**Worked solution: matching the mean nearest-neighbour distance of Cu3Ge (Pmmn) by choice of shear strain between [001] and [100]**

I want the shear strain between [001] and [100] at which Cu3Ge (Pmmn) has a mean nearest-neighbour distance of 2.5301 Å, to within 0.0030 Å. To find it, I run PBEsol calculations in VASP 6.6.1. Only the following settings can be computed: 0, +1.2, +2.4 and +3.6 %.

At +1.2 % I obtain 2.5497 Å. Too high. I need a second run to see which way to move, and at +3.6 % I obtain 2.5255 Å. I choose +2.4 %, which lies between +1.2 % and +3.6 %, because the target lies between their results. This gives 2.5384 Å. The results for +2.4 % and +3.6 % lie on either side of the target of 2.5301 Å, and there is no setting between them. Neither is within the tolerance. The closer one is +3.6 %, with 2.5255 Å. By linear interpolation the target corresponds to about +3.2 %.